We look for the thickness of a film with (110) faces at which the mean nearest-neighbour distance of AlRh (CsCl type) reaches 2.5532 Å within 0.0004 Å, and answer this with PBE calculations in VASP. The available settings are 6.4, 8.5, 10.6 and 12.7 Å, and no others.

Our first run uses 6.4 Å and returns 2.5658 Å. A first result above the target at the outermost setting leaves only one direction open. The search therefore turns to 10.6 Å and finds 2.5545 Å. The direction is right, but the step is too short. At 12.7 Å, further along, the result is 2.5534 Å. With this value inside the tolerance, no further run is needed.